To find the strain along [1-100] under uniaxial stress that brings the volume per atom of SrTiO3 (P6_3/mmc) to 12.24 Å³ (tolerance 0.01 Å³), we ran a series of PBEsol calculations in the unnamed code. Within this study, runs can be made at -1, 0, +1 and +2 % and at no other setting.

We started at 0 %, which gives 12.17 Å³. At this stage the result was too low. It is known that stretching a crystal usually gives it more volume, so +2 % was chosen next, giving 12.25 Å³. No further settings were tried, as this value falls within the tolerance. The search thus required two runs. By interpolation between the calculated points, 12.24 Å³ is attained at about +1.75 %.